The mean nearest-neighbour distance of ZnCd2SeS2 (P3m1) depends on the pressure. Target: 2.3913 Å, tolerance 0.0030 Å. Each run is a PBEsol calculation in GPAW. The run grid is fixed at 0, 1.5, 3, 4.5 and 6 GPa. Points between these settings cannot be run.

Start at 0 GPa. Result: 2.4624 Å. Current result: too high. From physics, pressure usually brings the atoms closer together. So the search moves to 1.5 GPa. Result: 2.4425 Å. The last two points, joined by a straight line, hit the target near 5.4 GPa. Next run: 6 GPa. Result: 2.3925 Å. The target was 2.3913 Å. This result is within the tolerance, so the search stops.